At which biaxial strain in the (110) plane does the density of states near the Fermi level of CoPt3 (Cu3Au type) reach 1.427 states/eV per atom, within 0.004 states/eV per atom? Calculations with PBEsol in GPAW 26.7.0 answer this. Calculations are available only at the following settings: -1, 0, +1 and +2 %.

The search begins at -1 %, with a result of 1.346 states/eV per atom. Starting at an extreme setting gave a value below the target. The remaining candidates therefore all lie on one side, and 0 % is tried next. The result is 1.370 states/eV per atom.

The linear estimate from the last two runs is about +2.4 %. We take +2 %, the nearest setting available, and obtain 1.429 states/eV per atom. This lies within the tolerance of the target, so the search ends after three runs.